# Screening of crystals of space group I4mm for maximum zone-centre phonon frequency without LO shift

The search seeks, among 15 crystals of space group I4mm, one with a maximum zone-centre phonon frequency without LO shift of 570.39 cm⁻¹ to within 20.00 cm⁻¹, calculating each candidate in turn with PET-OMat-S in UPET 0.3.1.

For each candidate, the mean nearest-neighbour distance from earlier calculations is as follows.

```
candidate	mean nearest-neighbour distance (Å)
SmInRh2Bi	2.77
Nb3MoCN2	2.14
HfTiCu2Ge2	2.59
BaInNi2Ge	2.62
HfTiAg	2.89
HfPdBi	2.91
Zr3Hf2CN4	2.27
Al6CuRuMo	2.53
HfTi2C2N	2.13
TiNbCu3	2.59
BaAl3Cu	2.76
Ca3VSbO7	2.06
CoNiPtSi6	2.35
DyCo2GeSn	2.52
Co3NiRu	2.44
```

Among crystals of space group I4mm, a larger mean nearest-neighbour distance has mostly gone with a lower maximum zone-centre phonon frequency without LO shift in earlier results. The choice of candidates follows this rule.

Starting with BaAl3Cu, the result is 262.13 cm⁻¹.

Since the value is too low, Zr3Hf2CN4 follows, with its smaller mean nearest-neighbour distance of 2.27 Å. The result is 563.35 cm⁻¹.

It is thus the crystal sought, found after two runs.